This search goes through 9 crystals that contain mercury until one reaches an elastic constant C12 of 68.08 GPa within 0.90 GPa. Calculations use PET-MAD-S 1.6 in UPET 0.3.1, one candidate at a time. For each candidate, the volume per atom is already known from previous calculations:

<table>
<tr><th>candidate</th><th>volume per atom (Å³)</th></tr>
<tr><td>HgPbTe2 (P4/mmm)</td><td>31.99</td></tr>
<tr><td>Zn5HgTe3S3 (P3m1)</td><td>25.05</td></tr>
<tr><td>HgPbSe2 (P4/mmm)</td><td>26.80</td></tr>
<tr><td>Cu2HgSiS4 (I-4)</td><td>19.32</td></tr>
<tr><td>CdHgS2 (P3m1)</td><td>25.77</td></tr>
<tr><td>MgZn2Hg3S6 (P3m1)</td><td>23.26</td></tr>
<tr><td>ZnHgSeS (P3m1)</td><td>24.31</td></tr>
<tr><td>CdHgC2N4 (R-3m)</td><td>13.61</td></tr>
<tr><td>Ca4Li2CdHg (R-3m)</td><td>28.02</td></tr>
</table>

Previous results for crystals that contain mercury show volume per atom and elastic constant C12 moving in opposite directions in most cases, with a larger volume per atom usually paired with a lower elastic constant C12. This guides the selection.

For ZnHgSeS, the first candidate, the calculated elastic constant C12 is 44.99 GPa. The result is below the target. We move to a smaller volume per atom and try CdHgC2N4 (13.61 Å³), which gives 68.07 GPa. This crystal matches the target of 68.08 GPa, and the search ends after two runs.